The aim is to find, among 8 crystals that contain arsenic, one with a band gap of 1.152 eV ± 0.060 eV. Candidates are calculated one by one with PBE0 in the unnamed plane-wave code. All structures had first been relaxed using PBE.

Known values of the mean atomic mass for all candidates:

| candidate | mean atomic mass (u) |
|---|---|
| Ga2AsP (P-4m2) | 61.3 |
| RbZn4As3 (P4/mmm) | 71.5 |
| Ga5As2P3 (R3m) | 59.1 |
| Ga4In3Sb4As3 (R3m) | 95.4 |
| Ga3As2P (P3m1) | 65.0 |
| Ga4SbAsP2 (R3m) | 67.2 |
| Ga3As2P (I-4m2) | 65.0 |
| Ga4As3P (R3m) | 66.8 |

The choice is guided by earlier results for crystals that contain arsenic. In these, the band gap is mostly smaller where the mean atomic mass is higher.

The search begins with Ga3As2P (I-4m2). The calculated band gap is 2.076 eV. Too high. Next is RbZn4As3, whose mean atomic mass is higher at 71.5 u. The result is 1.238 eV. The value is above the target, so we pick a higher mean atomic mass. Ga4In3Sb4As3 has 95.4 u and gives 0.000 eV. Result: none found. The search rule and the data collected place the mean atomic mass of the wanted crystal between 71.5 u and 95.4 u. Every candidate not yet tried lies outside this range. The closest value was RbZn4As3's, at 1.238 eV.